We asked at which strain along [001] under uniaxial stress the volume per atom of WMoN2 (Pmm2) reaches 10.27 Å³, to within 0.01 Å³, and answered this with PBE calculations in VASP. Runs could be performed only at -1.5, -1, -0.5 and 0 %.

Starting at 0 %, we obtain 10.30 Å³. Our value is too high. We know that stretching a crystal usually gives it more volume, so the next setting to try is −0.5 %, and it yields 10.27 Å³. That result lies within the tolerance, so the search stops after two runs.